### Target density for InP (zinc blende): scan of strain along [111] under uniaxial stress

The density of InP (zinc blende) is to reach 4.74 g/cm³ within 0.01 g/cm³. The strain along [111] under uniaxial stress needed is found by calculations with PBEsol in VASP. Calculations can be run at -2.4, -1.2, 0, +1.2 and +2.4 % and at no other settings.

At −2.4 %: 4.83 g/cm³. The value so far is too high. Since stretching a crystal usually lowers its density, the next setting is 0 %, which gives 4.77 g/cm³. The last two runs, joined by a straight line, put the target near +1.2 %. At +1.2 %, the closest setting available: 4.74 g/cm³. That matches 4.74 g/cm³ within tolerance, and the search stops here, after three runs.